## Choosing the pressure that gives HfTi3O8 (Cm) a target mean nearest-neighbour distance

The task: find the pressure at which HfTi3O8 (Cm) has a mean nearest-neighbour distance of 1.8563 Å, give or take 0.0040 Å. Each trial is a MACE-MPA-0 calculation run in MACE. The available settings are limited to 0, 5, 10 and 20 GPa.

As a starting point we take 20 GPa, which gives 1.8228 Å. So far the result is too low. Here it helps that pressure usually brings the atoms closer together. Following that, we move to 10 GPa, which gives 1.8467 Å. A linear estimate from the last two runs puts the target at roughly 6.0 GPa. The nearest setting we can use is 5 GPa, which gives 1.8647 Å. The target of 1.8563 Å lies between the results for 5 GPa and 10 GPa, which are neighbours among the available settings, but neither result is within the tolerance. The closest is 5 GPa, with 1.8647 Å. A straight line between the two results would reach the target at about 7.3 GPa.